The task is to find, among 11 crystals that contain lead, a crystal whose formation energy is -2.63 eV/atom. A deviation of 0.10 eV/atom is allowed. The calculations use PBEsol in SIESTA, one crystal after another. For every candidate we already know the mean atomic mass. The table gives it.

```
candidate,structure,mean atomic mass (u)
GaCu6Pb,Pmm2,82.3
CaNbSnPbO6,F-43m,55.5
Ba2PbBiS6,C2/m,88.3
ZrAl2PbO6,R32,44.8
MgAl4PbO8,F-43m,33.4
SrZr2PbO6,Fm-3m,57.3
Ba4HfSnPb2O12,I4/mmm,72.6
Ta3Nb3Pb2,Pmm2,154.5
ScNbPb2O6,P4/mmm,64.8
SiSnPbC,Pmn2_1,91.5
CdPbSeS,P3m1,107.7
```

Earlier results for crystals that contain lead show that those with a higher mean atomic mass mostly have a higher formation energy. We use this to choose the next candidate.

The search begins with Ta3Nb3Pb2, which gives 0.19 eV/atom. This is too high. So we pick a crystal with a lower mean atomic mass: Ba2PbBiS6, with 88.3 u. It gives -0.97 eV/atom. We are too high. A crystal with a lower mean atomic mass should help. ZrAl2PbO6 has 44.8 u and gives -2.68 eV/atom. This is the crystal sought. We found it after three runs.